The question was which of 15 crystals that contain selenium would give an elastic constant C33 of 53.86 GPa, with a tolerance of 1.00 GPa. Candidates were calculated one after the other with PBE+D3(BJ) in the unnamed code. The table below gives the volume per atom for each candidate, taken from calculations made earlier.

```
candidate	structure	volume per atom (Å³)
HfTaSeS3	P3m1	20.619
In2Se3	R-3m	24.929
Hf4SeS7	P3m1	22.038
VSe2	CdI2 type	18.769
HfSn3Se8	P-3m1	25.399
TiSnSeS3	P3m1	20.744
W2TeSe3	P-3m1	20.890
Al4Se3S	P3m1	23.775
In8Se5S3	P3m1	28.126
Al8Se5S3	P3m1	23.359
Ta2Mo2TeSe7	P3m1	21.085
Ga4Se3S	P3m1	23.790
In4Se3S	P3m1	28.705
GaSe	R3m	24.441
ReSeS	P6_3mc	17.869
```

Earlier results for crystals that contain selenium showed that those with a larger volume per atom mostly had a lower elastic constant C33, and this guided the choice of candidates. The first candidate was Ga4Se3S, whose elastic constant C33 came out at 37.73 GPa. That was too low, so a crystal with a smaller volume per atom came next: HfTaSeS3, whose volume per atom was 20.619 Å³. It gave 53.74 GPa. This was the crystal in question, found after two runs.